Among 14 crystals that contain magnesium, one with a density within 0.200 g/cm³ of 5.727 g/cm³ is sought. Calculations are performed with PW91 in Quantum ESPRESSO for a single candidate at a time. Known values of the mean atomic mass are listed for each candidate in the table below.

```
candidate,mean atomic mass (u)
MgSnAs2 (I-42d),73.21
LiMg2 (P6_3/mmc),18.52
MgAg (CsCl type),66.09
Mg2TeS (P3m1),52.07
Mg2CdAs2 (P-4m2),62.17
MgS (rock salt),28.18
MgAu (CsCl type),110.64
MgSiAs2 (I-42d),50.56
Mg2GeO4 (spinel),26.46
Mg3Sn (Cu3Au type),47.91
MgCuSn (half-Heusler),68.85
MgO (rock salt),20.15
MgAuSn (half-Heusler),113.33
Mg2CdAsP (Pmm2),53.38
```

Earlier results for crystals that contain magnesium show that those with a higher mean atomic mass mostly have a higher density. This guides the choice of candidates.

The search begins with MgS, which gives 2.613 g/cm³.

The value is below the target. A higher mean atomic mass is therefore sought, and MgCuSn (68.85 u) is calculated next, giving 5.644 g/cm³.

The search among the crystals is therefore complete, with this crystal meeting the target of 5.727 g/cm³.